From a set of 12 crystals that contain indium, a crystal with a minimum direct gap of 0.88 eV, within 0.06 eV, is to be found by successive LDA calculations with SIESTA. Prior to these calculations, all structures were relaxed with PBEsol. The following table gives the mean atomic mass of each candidate, which is known in advance.

| candidate | structure | mean atomic mass (u) |
|---|---|---|
| AlGaInN3 | P3m1 | 42.3 |
| InBiC3N6 | R3c | 40.4 |
| MgGaInO4 | R3m | 39.0 |
| AlInC3N6 | R3c | 23.8 |
| Al2GaInN4 | Cm | 36.8 |
| ScIn3O6 | R3 | 48.5 |
| YScInN3 | Imm2 | 48.5 |
| AlGaInP3 | P3m1 | 50.7 |
| Al3In2AsP4 | R3m | 50.9 |
| Sc3In5N8 | P-42m | 51.3 |
| Al2InAs3 | P3m1 | 65.6 |
| AlGaInAs3 | P3m1 | 72.7 |

Candidates are selected on the basis that, for crystals that contain indium, earlier results mostly link a higher mean atomic mass with a smaller minimum direct gap.

Calculation of the first candidate, YScInN3, gives 1.41 eV.

Since this result is too high, a crystal with a higher mean atomic mass is selected next: Sc3In5N8, with 51.3 u, which gives 1.34 eV.

As the result is too high, Al2InAs3 is calculated next, its mean atomic mass of 65.6 u being higher. It yields 0.85 eV.

With this value, the target of 0.88 eV is reached, and this crystal was taken as the answer after three runs.